Target: change in volume per atom = -0.67 % ± 0.03 %. Candidates: 8 germanium-doped crystals that contain platinum. Method: PET-OMAD-S in UPET, one candidate per run. For each candidate, the distance to the site's neighbours is available from earlier calculations. The values are these:

| candidate | crystal structure | defect | mean distance to neighbours (Å) |
|---|---|---|---|
| Ni3Pd2Pt3Si4 | Pm | Ge-doped, cell of 24 atoms | 2.46 |
| Al4CuPt | R-3m | Ge-doped, cell of 24 atoms | 2.52 |
| ZrTi2PtSi4 | Pm | Ge-doped, cell of 32 atoms | 2.68 |
| PdPtSi2 | P2_1/m | Ge-doped, −3% biaxial strain in the (010) plane, cell of 32 atoms | 2.63 |
| InPt7 | Fm-3m | Ge-doped, cell of 32 atoms | 2.76 |
| AlCuPt2 | P4/mmm | Ge-doped, cell of 32 atoms | 2.70 |
| NiPt4Mo2Si5 | Pm | Ge-doped, cell of 24 atoms | 2.60 |
| Pt2Si | P31m | Ge-doped, cell of 27 atoms | 2.55 |

In earlier results for germanium-doped crystals that contain platinum, the change in volume per atom mostly falls as the distance to the site's neighbours rises: a larger distance to the site's neighbours goes with a smaller change in volume per atom. The candidates are chosen accordingly.

Ge-doped NiPt4Mo2Si5 is calculated first. Its change in volume per atom is 0.59 %. The value is above the target, which calls for a larger distance to the site's neighbours. Ge-doped AlCuPt2, at 2.70 Å, gives 0.38 %. The result exceeds the target. The next candidate has a larger distance to the site's neighbours: Ge-doped InPt7 (2.76 Å), giving -0.66 %. With this result the crystal matches the target of -0.67 % within the tolerance, and the search stops.